Finding the biaxial strain in the (100) plane at which CdP2 (Pna2_1) reaches a target minimum direct gap

We determine at what biaxial strain in the (100) plane the minimum direct gap of CdP2 (Pna2_1) comes to 2.09 eV within a tolerance of 0.02 eV. The calculations are carried out with MVS in VASP 6.6.1. The structures used here were not relaxed in the present calculations but had previously been relaxed with HSE06. Within the present set of calculations, the setting can take only the values -1, 0, +1 and +2 %, and values in between are not accessible.

Starting at 0 %, we obtain 2.06 eV. Since the value is too low and a single point cannot indicate which way to proceed, a second run at -1 % follows. It gives 2.15 eV. The target of 2.09 eV is bracketed by the results for -1 % and 0 %, two neighbouring settings, but both remain outside the tolerance. Of the two, 0 % comes closest with 2.06 eV. Linear interpolation suggests that the target would be met at about -0.3 %.